Calculations with PBE in SIESTA are used to answer one question: at which biaxial strain in the (0001) plane does LaAl2BiO6 (R32) reach a minimum direct gap of 2.584 eV, within 0.010 eV? A different method, PBEsol, was used to relax the structures first. Only a fixed set of settings can be run: 0, +1, +2 and +3 %.

At 0 %, the starting point, the value comes out as 2.770 eV. The first setting tried was the outermost one available. The value it produced was too high. Only one direction is left open. The next run uses +1 % and returns 2.677 eV.

A linear estimate from the last two runs puts the target at about +2.0 %. The closest setting we can use is +2 %, and it gives 2.582 eV. This is within the tolerance of the target, so the search ends after three runs.